Exercise: at which share of Al replaced by Ga does the mean nearest-neighbour distance of TiAl3O6 (R3) reach 1.884 Å, within 0.004 Å? Calculations with MACE-MPA-0 in MACE answer this. Only the settings 0, 33.3, 66.7 and 100 % can be used for runs.

Start at 33.3 %: the result is 1.913 Å. This is too high, and one run cannot show which way to go, so a second run is made at 100 %. It gives 1.960 Å. The last step led away from the target. At 0 %, the other side, the result is 1.885 Å. The result meets the target 1.884 Å within the tolerance, so no further run is needed.